We seek, among 13 crystals of space group I4mm, one whose density is 7.1 g/cm³ within 0.2 g/cm³, calculating the density of one candidate at a time with PBE in VASP. Each candidate, with its mean atomic mass, which is already known:

| candidate | mean atomic mass (u) |
|---|---|
| ZrSnPb2O6 | 72.0 |
| CaLaInO4 | 51.1 |
| Pb5Te2SeS2 | 143.4 |
| TiNb2CN2 | 45.6 |
| TiCoRuSi6 | 41.8 |
| TaNbMo | 123.3 |
| TiAlCu | 46.1 |
| AlWSb | 110.9 |
| K2OsBrCl5 | 58.4 |
| Sr3FeWO7 | 51.2 |
| AlCuAg | 66.1 |
| TaNbO5 | 50.6 |
| Al2CuMo2 | 61.9 |

The choice is guided by earlier results for crystals of space group I4mm, in which those with a higher mean atomic mass mostly also have a higher density.

For Pb5Te2SeS2, the first candidate, the density is 7.5 g/cm³. The result exceeds the target. Next: TaNbMo, whose mean atomic mass is lower (123.3 u). Result: 11.8 g/cm³. Result for TaNbMo: further from the target, against expectation from mean atomic mass. The search continues nonetheless. Since the last result is too high, the next candidate has a lower mean atomic mass: K2OsBrCl5, at 58.4 u, giving 3.4 g/cm³. Too low. Next candidate, higher in mean atomic mass: AlWSb (110.9 u), with 10.6 g/cm³. Since the last result is too high, the next candidate has a lower mean atomic mass: Al2CuMo2, at 61.9 u, giving 7.0 g/cm³. This meets the target of 7.1 g/cm³, so the search ends with this crystal.